We seek the pressure for which the density of Al5GaAs3P3 (P3m1) equals 3.420 g/cm³ within 0.008 g/cm³. The calculations are done with r2SCAN using the unnamed plane-wave code. Runs were possible only at the settings 0, 1, 2 and 4 GPa.

A first calculation at 0 GPa returns 3.338 g/cm³. The value obtained so far is too low. Since pressure raises the density, the search moves to 1 GPa. This run gives 3.378 g/cm³. The last two runs suggest, on a straight line, a setting of about 2.0 GPa. The closest available choice is 2 GPa, which gives 3.417 g/cm³. The target is reached at 2 GPa, with 3.417 g/cm³. In total, three runs were made.